Target: a mean nearest-neighbour distance of 1.911 Å for InAlN2 (I-42d), within 0.002 Å. Calculations with MACE-MPA-0 in MACE 0.3.16 search over thickness of a film with (110) faces. Runs can be made at 4.9, 6.6, 8.2 and 9.9 Å and at no other settings.

Run one: 4.9 Å, with 1.898 Å. The first run used the extreme setting and gave a value that is too low, so only settings on one side remain. The next is 6.6 Å, which gives 1.912 Å. The result lies within tolerance, and the search is complete after two runs.